# Selecting one of the crystals of space group P-3m1 that contain tantalum by formation energy

Which of 11 crystals of space group P-3m1 that contain tantalum has a formation energy of 0.232 eV/atom, within 0.030 eV/atom? I calculated the formation energy with PET-OMat-S in UPET 0.3.1, one candidate at a time.

For each candidate, the mean nearest-neighbour distance is already known from earlier calculations. I collect these values in the following table.

| candidate | mean nearest-neighbour distance (Å) |
|---|---|
| TiTa | 2.8911 |
| Ta4V6SiSn | 2.6125 |
| TaNb3Mo2 | 2.8018 |
| Hf5TaSi2C4 | 2.3506 |
| ScTa | 3.0186 |
| TaNbC2 | 2.2394 |
| Ta4V6GaSi | 2.5932 |
| TaRu9W2 | 2.7137 |
| HfTa5C6 | 2.2434 |
| ZrTaAlC | 2.3967 |
| TaNb2Ru9 | 2.7554 |

I relied on a trend seen in earlier results for crystals of space group P-3m1 that contain tantalum: where the mean nearest-neighbour distance is larger, the formation energy is mostly higher as well. A first run for HfTa5C6 gives -0.717 eV/atom. Too low, so I looked for a larger mean nearest-neighbour distance and took TiTa (2.8911 Å). The result is 0.144 eV/atom. A straight line through the last two results puts the target at a mean nearest-neighbour distance of about 2.9573 Å. Of the remaining candidates, ScTa comes nearest, at 3.0186 Å. It gives 0.227 eV/atom. This is the crystal sought, with a value that matches 0.232 eV/atom within the tolerance.